# Finding the biaxial strain in the (100) plane that gives TaMo2CN2 (Cm) a desired volume per atom

The question here is at which biaxial strain in the (100) plane the volume per atom of TaMo2CN2 (Cm) reaches 10.149 Å³, within 0.020 Å³. Calculations with PBEsol in VASP 6.6.1 are used to answer it. Calculations are available only at the following settings: -1.6, -0.8, 0, +0.8 and +1.6 %.

Starting at 0 %, the result is 10.267 Å³.

The value so far is too high. Since stretching a crystal usually gives it more volume, the next setting to try is −0.8 %, which gives 10.149 Å³.

With that, the target is met within the tolerance, and the search ends.